# Searching over the pressure for a wanted lattice parameter a of NbSn3S8 (P-3m1)

At which pressure does the lattice parameter a of NbSn3S8 (P-3m1) reach 7.2298 Å? We allow a tolerance of 0.0020 Å and find the answer with LDA calculations in VASP. Only the following settings are open to us for calculations: 0, 0.5, 1 and 2 GPa. Any answer must come from one of these.

As a starting point we choose 1 GPa, and the calculation gives 7.2482 Å. Let us use what we know from physics. The current value is too high, and pressure usually shortens the lattice parameters. That points us toward 2 GPa, and the calculation gives 7.2294 Å. This is close enough to the target of 7.2298 Å, so the search ends after two runs.